We have 9 crystals that contain silicon and want one whose band gap is 1.31 eV, give or take 0.20 eV. The band gap is calculated with VASP 6.6.1 at the LAK level, one crystal at a time. A separate method, PBEsol, was used to relax the crystal structures before these calculations were run.

We can make use of the mean atomic mass, which is known for every candidate and given in this table.

| candidate | structure | mean atomic mass (u) |
|---|---|---|
| HfSiO4 | F-43m | 45.1 |
| SiGe | NiAs type | 50.4 |
| SiGe | R-3m | 50.4 |
| SiCO4 | Cc | 17.3 |
| SiC | P6_3mc | 20.0 |
| PdPt3Si2Ge2 | Pm | 111.6 |
| Si2GeC | Cm | 35.2 |
| NiPtSiGe | Pmn2_1 | 88.6 |
| ZnSiN2 | R3m | 30.4 |

Among crystals that contain silicon, a higher mean atomic mass has mostly gone with a smaller band gap in earlier results, and this helps us decide what to try next.

The first candidate is SiCO4. Its band gap comes out as 7.52 eV. Too high. Following the rule of thumb, we move to a higher mean atomic mass and try NiPtSiGe (88.6 u), which gives 0.00 eV. That falls short of the target, so we choose a candidate with a lower mean atomic mass, namely SiGe (NiAs type) at 50.4 u. The calculation gives 0.00 eV. Since the value is too low, we look for a lower mean atomic mass. ZnSiN2 has 30.4 u, and its result is 1.36 eV. This lies within the tolerance, so we have found our crystal after four runs.